Crystals that contain gallium: search by band gap

Among 9 crystals that contain gallium, we look for a band gap of 1.54 eV, within 0.04 eV. One candidate at a time, HSE06@PBE calculations in GPAW give the band gap. We relax the crystal structures with PBEsol before these calculations.

For each candidate we already know the mean atomic mass, as listed below.

<table>
<tr><th>candidate</th><th>structure</th><th>mean atomic mass (u)</th></tr>
<tr><td>LuGa2InO6</td><td>P-3m1</td><td>52.52</td></tr>
<tr><td>Ga3B3AsN5</td><td>Cm</td><td>32.21</td></tr>
<tr><td>GaInN2</td><td>R-3m</td><td>53.14</td></tr>
<tr><td>Al2GaSb2P</td><td>Cm</td><td>66.36</td></tr>
<tr><td>Al2Ga2AsN3</td><td>Fmm2</td><td>38.79</td></tr>
<tr><td>AlGa2P3</td><td>Cmc2_1</td><td>43.23</td></tr>
<tr><td>Al2GaInN4</td><td>P4/mmm</td><td>36.82</td></tr>
<tr><td>AlGaTe3</td><td>Cm</td><td>95.90</td></tr>
<tr><td>Ga3AlAs4</td><td>Pc</td><td>66.98</td></tr>
</table>

We choose candidates using a trend from earlier results for crystals that contain gallium: where the mean atomic mass is higher, the band gap is mostly smaller.

Our first calculation, for Ga3AlAs4, yields 1.43 eV. The value falls short, and Al2GaSb2P (mean atomic mass 66.36 u, which is lower) comes next, giving 1.33 eV. The result for Al2GaSb2P runs against the rule of thumb, so other factors besides the mean atomic mass play a part. Since the value is too low, we try GaInN2, which has a lower mean atomic mass (53.14 u). It gives 1.54 eV. That makes this crystal the one we want, and we stop here.